Finding the biaxial strain in its plane that gives WS2 (single layer) a target mean nearest-neighbour distance

The aim is to find the biaxial strain in its plane at which WS2 (single layer) has a mean nearest-neighbour distance of 2.429 Å (tolerance 0.001 Å). Calculations were run with GFN1-xTB in tblite 0.8.0. The available settings are limited to -0.8, 0, +0.8 and +1.6 %.

The search begins at 0 %, which yields 2.417 Å. The current value is too low, and stretching a crystal usually moves its atoms apart. The search therefore continued with +0.8 %, which produced 2.423 Å.

On a straight-line estimate the target falls at about +1.60 %, so the next run is at the nearest setting, +1.6 %. It gives 2.429 Å. The result falls within the tolerance, which completes the search.